**Screening crystals that contain zinc by maximum zone-centre phonon frequency without LO shift**

The task: among 10 crystals that contain zinc, find one with a maximum zone-centre phonon frequency without LO shift of 664 cm⁻¹, within 20 cm⁻¹. Each candidate is calculated in turn with MACE-MPA-0 in MACE 0.3.16. Earlier calculations give the volume per atom of each candidate. The table lists them.

```json
[
  {"candidate": "Ba2ZnHgO4 (P2)", "volume per atom (Å³)": 19.300},
  {"candidate": "ZnAlAsSe (R3m)", "volume per atom (Å³)": 23.500},
  {"candidate": "ZnSnPb4Te6 (P-3m1)", "volume per atom (Å³)": 32.877},
  {"candidate": "ZnSiN2 (R-3m)", "volume per atom (Å³)": 8.909},
  {"candidate": "LiZn2Ir (Heusler)", "volume per atom (Å³)": 13.897},
  {"candidate": "Zn2HgS3 (P6_3mc)", "volume per atom (Å³)": 22.312},
  {"candidate": "Lu2ZnO4 (I4/mmm)", "volume per atom (Å³)": 12.015},
  {"candidate": "Zn3CdTe2Se2 (P-4m2)", "volume per atom (Å³)": 28.268},
  {"candidate": "Sc3Zn2GaO8 (R-3m)", "volume per atom (Å³)": 11.924},
  {"candidate": "ZnCuO2 (Cm)", "volume per atom (Å³)": 12.093}
]
```

A rule from earlier results applies to crystals that contain zinc. Those with a larger volume per atom mostly have a lower maximum zone-centre phonon frequency without LO shift. So the volume per atom guides the choice. For LiZn2Ir, the first candidate, the calculation gives 343 cm⁻¹. This falls short. A smaller volume per atom should help, so Sc3Zn2GaO8 is tried. Its volume per atom is 11.924 Å³, its result 615 cm⁻¹. Too low. We move to a smaller volume per atom and pick ZnSiN2 (8.909 Å³). The result is 665 cm⁻¹. The result matches 664 cm⁻¹ within the tolerance. The search among the crystals stops here.